This search looks for a Young's modulus of 252.79 GPa, within 6.00 GPa, among 12 crystals that contain oxygen. Each candidate is calculated in turn, using MACE-MPA-0 in MACE. Below is the volume per atom for each candidate. These values come from earlier calculations.

```
candidate           volume per atom (Å³)
Ba2LiBrO6 (Fm-3m)                 13.586
Ba3Nb2PbO9 (P-3m1)                16.727
Ba6SiGeO10 (I-42m)                17.859
CaLa2ZrO6 (P2_1/c)                14.898
Nb2RuWO8 (P-1)                    10.970
ZrHfGeSnO8 (Pmmm)                 12.167
ZnSiO3 (Pnma)                      8.596
Ge2Sn3O10 (Cmmm)                  11.383
Ba2HfNbO6 (R-3m)                  14.643
ZrNbSi2O8 (I-4)                    9.972
SiCO4 (F-43m)                     13.469
Mg2Zn2CdO5 (R3m)                  13.168
```

Among crystals that contain oxygen, a larger volume per atom mostly goes with a lower Young's modulus. Earlier results show this, and the search uses it.

Candidate 1 is Ba6SiGeO10, with a result of 88.51 GPa. Too low. We pick a candidate with a smaller volume per atom, ZrHfGeSnO8 (12.167 Å³). The result is 230.87 GPa. A straight line through the last two results puts the target at a volume per atom of about 11.291 Å³. Among those left, Ge2Sn3O10 comes nearest (11.383 Å³). It gives 251.22 GPa. This is the one that was looked for. The search stops after three runs.